The search concerned ZrPbS3 (R3m): at which share of S replaced by Se would its lattice parameter b be 3.80 Å, within 0.01 Å? It was carried out with rev-vdW-DF2 in VASP. Only the settings 0, 33.3, 66.7, 83.3 and 100 % were open to calculation.

Starting at 33.3 %, the calculation gave 3.78 Å. The value was too low. Since one run alone did not indicate the direction, a second one followed at 0 %, giving 3.74 Å. Since the last step had gone in the wrong direction, 83.3 %, on the other side, was taken next. It gave 3.85 Å. The target lay between the results at 33.3 % and 83.3 %, so the next run was made at 66.7 %, between the two. It gave 3.83 Å. Neither of the neighbouring settings 33.3 % and 66.7 % gave a result within the tolerance, although the target of 3.80 Å lay between them. Of the two, 33.3 % was closer, with 3.78 Å. By a straight line between the results, the target corresponded to about 47 %.